### Solving for the biaxial strain in the (0001) plane at which TiCd2SnO6 (R3) reaches a target minimum direct gap

The target is a minimum direct gap of 2.22 eV for TiCd2SnO6 (R3), within 0.01 eV. The setting to vary is the biaxial strain in the (0001) plane. Each run uses PBE in CP2K. A separate relaxation with PBEsol gave the crystal structures. Only the following settings can be computed: -2, -1, 0, +1 and +2 %.

The search begins at 0 %. This gives 2.39 eV.

The result exceeds the target. We need a second point to see the trend. At −1 %, the value is 2.45 eV.

Draw a straight line through the last two points. It meets the target near +2.8 %. At +2 %, the closest setting, we get 2.22 eV.

This is close enough. The search is complete after three runs.

Each run described above appears once in the next table. The rows follow the order of the calculations.

| strain (%) | minimum direct gap (eV) |
|---|---|
| 0 | 2.39 |
| −1 | 2.45 |
| 2 | 2.22 |